Locating a prescribed density within a set of crystals of space group C2/m that contain nitrogen

Which of 15 crystals of space group C2/m that contain nitrogen has a density of 7.2 g/cm³, within 0.2 g/cm³? Calculations with LDA in VASP are run for one candidate at a time.

The mean atomic mass is already known for every candidate. The table below lists it.

| candidate | mean atomic mass (u) |
|---|---|
| ScGaN2 | 36 |
| La2Sc2InN5 | 55 |
| Y6AlGaN8 | 46 |
| YScN2 | 40 |
| TaCr5N6 | 44 |
| TaW5N6 | 99 |
| HfTi5N6 | 42 |
| HfNb5N6 | 61 |
| YSc2N3 | 37 |
| Sc3Ga2N5 | 34 |
| Lu3In2N5 | 82 |
| VMo3N2 | 61 |
| Sc3Al2InN6 | 32 |
| Y6ScGaN8 | 48 |
| Li2TaBiN4 | 57 |

Earlier work on crystals of space group C2/m that contain nitrogen links the mean atomic mass to the density. Where the mean atomic mass is higher, the density is mostly higher as well. This guides the selection.

The search starts with Sc3Al2InN6, which gives 5.2 g/cm³. This result is too low. A crystal with a higher mean atomic mass is taken next. This is TaCr5N6, with a mean atomic mass of 44 u, and it gives 8.8 g/cm³. The last two results define a straight line that meets the target at a mean atomic mass near 39 u. The candidate YScN2, with 40 u, comes closest. The calculation gives 5.4 g/cm³. The target lies above this value. The next crystal should have a higher mean atomic mass, and HfTi5N6, at 42 u, is chosen. Its result is 7.3 g/cm³. With this result the sought crystal is found. The search is complete.